The task is to find a density of 14.45 g/cm³, within 0.40 g/cm³, among 13 crystals that contain gold. Candidates are calculated one at a time using PBEsol in Quantum ESPRESSO 7.5. The mean atomic masses of the candidates, known in advance, are:

| candidate | mean atomic mass (u) |
|---|---|
| Na2ScAuF6 (Fm-3m) | 40.19 |
| SrAu4P2 (R-3m) | 133.92 |
| Sr3Ca3ZnAu2Hg (Amm2) | 104.30 |
| In2Au2C3 (R3m) | 94.23 |
| BaSrAu10 (P6/mmm) | 182.89 |
| GaAu (Pnma) | 133.35 |
| CaAuAs (P6_3/mmc) | 103.99 |
| AuI (zinc blende) | 161.94 |
| TlAuP2 (R3m) | 115.82 |
| Cu2Au3Pd2Si3 (P2/m) | 101.51 |
| Li2AuAsS4 (P-42m) | 51.75 |
| Na3AuO (Pm-3m) | 56.39 |
| HfAlAu2 (Heusler) | 149.85 |

The choice is guided by earlier results for crystals that contain gold: where the mean atomic mass is higher, the density is mostly higher as well.

Starting with Li2AuAsS4, we obtain 4.21 g/cm³. Since the value is below the target, we turn to BaSrAu10, with a higher mean atomic mass of 182.89 u. It returns 14.45 g/cm³. This is within the tolerance, so this crystal is the one sought.